The task is to find, among 13 crystals of space group Fm-3m, a crystal whose mean nearest-neighbour distance is 2.61 Å to within 0.03 Å. The mean nearest-neighbour distance is computed with PET-MAD-S 1.6 in UPET, one crystal after another. The mean atomic mass is already known for every candidate and is listed below.

| candidate | mean atomic mass (u) |
|---|---|
| Cs2CdHgCl6 | 79.2 |
| TaMo3 | 117.2 |
| K2SeBr6 | 70.7 |
| K2GaAuCl6 | 55.8 |
| Rb2NaAlF6 | 33.5 |
| Ag2AuAsCl6 | 70.0 |
| LaAu3 | 182.5 |
| Ba2SrSeO6 | 53.7 |
| Cs3AlF6 | 54.0 |
| ScPb2PSe6 | 96.4 |
| Ca2ZrTiO6 | 31.5 |
| Rb2TiCl6 | 47.9 |
| Cs2InAgF6 | 60.2 |

For crystals of space group Fm-3m, earlier results suggest a simple rule: a higher mean atomic mass usually means a larger mean nearest-neighbour distance. We let this rule steer the search. For LaAu3, the first crystal we calculate, the mean nearest-neighbour distance is 3.06 Å. The value exceeds the target. Next is ScPb2PSe6, with a lower mean atomic mass, namely 96.4 u. The calculation gives 2.66 Å. A straight line through the last two results puts the target at a mean atomic mass of about 85.6 u. Of the crystals left, Cs2CdHgCl6 comes nearest (79.2 u), and it gives 2.85 Å. This is a step in the wrong direction: Cs2CdHgCl6 moved away from the target even though the mean atomic mass suggested otherwise. We carry on. To lower the result, we selected Rb2TiCl6, whose mean atomic mass of 47.9 u was lower, and obtained 2.62 Å. So this is the crystal we were looking for.